## Selecting from films that contain iron by surface energy

Exercise: search 11 films that contain iron for a surface energy of 2.555 J/m². The tolerance is 0.080 J/m². We calculate one candidate at a time with PBEsol in VASP.

We already know the mean nearest-neighbour distance for every candidate from earlier calculations. They are collected in the following table.

```
candidate      crystal structure    film  mean nearest-neighbour distance (Å)
FeNi4Pd2(100)               C2/m  12.7 Å                                 2.46
LiFeAs(100)               P4/nmm   7.5 Å                                 2.39
LiFeO2(001)             I4_1/amd   4.1 Å                                 2.00
FeNiB2(010)                 Amm2   8.6 Å                                 1.93
FeB(001)                    Pnma   7.9 Å                                 1.91
Fe3Ni2(010)                 Fmmm   3.8 Å                                 2.36
FeCoPt(11-20)               P3m1   5.3 Å                                 2.38
Fe3Ni(111)            Cu3Au type   4.0 Å                                 2.46
FeNi3B2(110)                Fmm2   7.2 Å                                 2.02
Fe2Ni3Ru(110)             P4/mmm   7.1 Å                                 2.43
FeB4(001)                   Pnnm   6.0 Å                                 1.72
```

For films that contain iron, earlier results link the mean nearest-neighbour distance to the surface energy. A larger mean nearest-neighbour distance mostly comes with a lower surface energy. The search follows this trend. Step 1: calculate FeNi4Pd2(100). The result is 2.187 J/m². We are below the target. We therefore move to a smaller mean nearest-neighbour distance. The candidate Fe3Ni2(010) has 2.36 Å and gives 2.608 J/m². That is close enough to 2.555 J/m². This crystal is our answer.